## Selecting from crystals of three elements by target density

Calculations with PET-MAD-S 1.6 in UPET are run on one candidate at a time to find which of 11 crystals of three elements has a density of 2.3 g/cm³, within 0.3 g/cm³. The table gives the known mean atomic mass for every candidate.

```
candidate         structure  mean atomic mass (u)
K2NaAs             P6_3/mmc                    44
Hg5TeS4               I-4m2                   126
MgSeO4                 Cmcm                    28
TiAlN2                I-42d                    26
CaHfO3     cubic perovskite                    53
Hf5TiC6                C2/m                    84
Ga5As4P               I-4m2                    68
AlGa2As3             P6_3mc                    65
KTlBr2                P-3m1                   101
Zn3SeS2                  R3                    57
Hf2Ta3C5               R-3m                    96
```

Among crystals of three elements, a higher mean atomic mass has mostly gone with a higher density in earlier results. The choice follows this.

Starting with AlGa2As3, the calculated density is 4.7 g/cm³. As the value is above the target, K2NaAs is chosen next for its lower mean atomic mass of 44 u. It yields 2.3 g/cm³. The result is close enough to the target, and the search among crystals stops here.